The density of Ti3MoCN3 (Amm2) was calculated with MACE at the MACE-MPA-0 level for several values of the biaxial strain in the (001) plane, until a value of 6.507 g/cm³ was reached within 0.010 g/cm³. The search is limited to the values -3, -2, -1 and 0 %, at which calculations can be performed.

At 0 %, a value of 6.242 g/cm³ was obtained. The value obtained so far was too low. Since stretching a crystal usually lowers its density, the search moved to -2 %, which gave 6.416 g/cm³.

A linear estimate from the previous two runs suggests -3.0 %. Accordingly, -3 % was chosen as the nearest available setting, yielding 6.502 g/cm³. At -3 %, the value of 6.502 g/cm³ agrees with the target of 6.507 g/cm³, so no further runs were needed beyond these three runs.